We are given 11 crystals that contain aluminium and need one with an elastic constant C12 of 30.9 GPa, to within 5.0 GPa. Candidates are calculated one by one using PET-MAD-S 1.6+D3(BJ) in UPET 0.3.1.

The formation energy of each candidate is known from earlier calculations and is listed in the table below.

```
candidate,formation energy (eV/atom)
AlIn4Sb5 (R3m),-0.201
YAlGaN3 (P3m1),-1.122
YSc3Al4N8 (R-3m),-1.780
YSc2Al2N5 (R-3m),-1.829
AlGa3TlN5 (R3m),-0.517
ScAlGaN3 (I4mm),-1.309
Al3Ga4As7 (R3m),-0.510
Al5As3P2 (I-4m2),-0.640
YAlN2 (R-3m),-1.587
YAlInN3 (P3m1),-1.050
Al2Ga2InAs5 (R3m),-0.472
```

For crystals that contain aluminium, a higher formation energy mostly goes with a lower elastic constant C12, as earlier results show. We use this to choose.

We begin with YAlN2 and obtain 127.2 GPa.

To bring the value down, AlGa3TlN5 is calculated (formation energy -0.517 eV/atom, higher): 107.2 GPa.

Too high, then. Next is AlIn4Sb5, whose formation energy of -0.201 eV/atom is higher, and it yields 31.1 GPa.

That result matches the target of 30.9 GPa, and the search stops after three runs.